### Search among crystals that contain tin for a given transverse speed of sound

The search is for a crystal among 14 crystals that contain tin whose transverse speed of sound is 2.3 km/s within 0.1 km/s. Calculations with PET-OMat-S in UPET are done for one candidate at a time. The mean atomic mass is already known for every candidate and is listed below.

| candidate | mean atomic mass (u) |
|---|---|
| MgSn2Se2S (P-3m1) | 75.3 |
| NiAgSn2 (P-3m1) | 101.0 |
| NiCuAg4Sn2 (Pm) | 98.9 |
| Ge3Sn3N8 (C2) | 49.0 |
| In2Cu9Sn (P-3m1) | 76.7 |
| SnC (rock salt) | 65.4 |
| Ge2Sn3Pb (P3m1) | 118.1 |
| Mg2SnO4 (Imma) | 33.0 |
| CaCdSn2 (P4/mmm) | 97.5 |
| Pd4Ge2SnPb (Pm) | 112.1 |
| CuAuSnBi (P3m1) | 147.1 |
| Si4GeSn3 (P-43m) | 67.6 |
| ZnSnAs2 (I-42d) | 83.5 |
| CoCu2Sn (Pmmn) | 76.2 |

Among crystals that contain tin, transverse speed of sound mostly falls as mean atomic mass rises according to earlier results. This trend was used to pick the next candidate.

A first calculation for CoCu2Sn yields 2.0 km/s. This is too low, so a crystal with a lower mean atomic mass is taken next: SnC, with a mean atomic mass of 65.4 u. It gives 3.6 km/s. From a straight line through the two most recent results, a mean atomic mass of about 74.2 u is expected to meet the target. MgSn2Se2S, with 75.3 u, is nearest among those left and yields 2.3 km/s. This crystal is thus the one that was sought, found after three runs.